Which of these 10 crystals that contain calcium has a density of 5.20 g/cm³, within 0.20 g/cm³? We find out by running LDA in SIESTA on one candidate at a time. For each candidate, the mean atomic mass is already known. Here it is:

| candidate | mean atomic mass (u) |
|---|---|
| CaMg2N2 (P-3m1) | 23 |
| CaLi2SiO4 (P-3m1) | 18 |
| CaI2 (Pnnm) | 98 |
| BaCaSn2O6 (P4/mmm) | 51 |
| SrCaF4 (R-3m) | 34 |
| CaTiO3 (cubic perovskite) | 27 |
| CaMg2BiAs (P3m1) | 75 |
| Ca4BiI5 (I4/mmm) | 100 |
| BaCaHf2O6 (P4/mmm) | 63 |
| CaPbO2 (Pmma) | 70 |

If we look at earlier results for crystals that contain calcium, a higher mean atomic mass mostly comes with a higher density. We choose the next candidate with that in mind.

We begin with CaPbO2 and get 7.57 g/cm³. That is too high, so we pick a crystal with a lower mean atomic mass: SrCaF4, at 34 u, which gives 4.04 g/cm³. Fitting a straight line to the last two results, we land at a mean atomic mass of roughly 46 u. Among those left, BaCaSn2O6 is closest with 51 u, and it gives 6.39 g/cm³. So here is where the search ends. The results so far and the rule we follow put the mean atomic mass we want between 34 u and 51 u, but none of the untried candidates falls in that window. The closest we get is SrCaF4's, at 4.04 g/cm³.